### Adjusting thickness of a film with (010) faces to reach a target mean nearest-neighbour distance in FeCo (P2_1/m)

The aim is to find the thickness of a film with (010) faces that brings the mean nearest-neighbour distance of FeCo (P2_1/m) to 2.408 Å, to within 0.001 Å. Each run is a calculation with EAM in LAMMPS. Calculations are available only at 4, 8, 12 and 16 Å.

The search begins at 12 Å, which gives 2.426 Å. That is too high. To find out which way the value moves, a second run is made at 8 Å, and it gives 2.419 Å.

The last step helped but fell short, so 4 Å, further on, comes next. It yields 2.408 Å. This meets the target of 2.408 Å within the tolerance, which ends the search.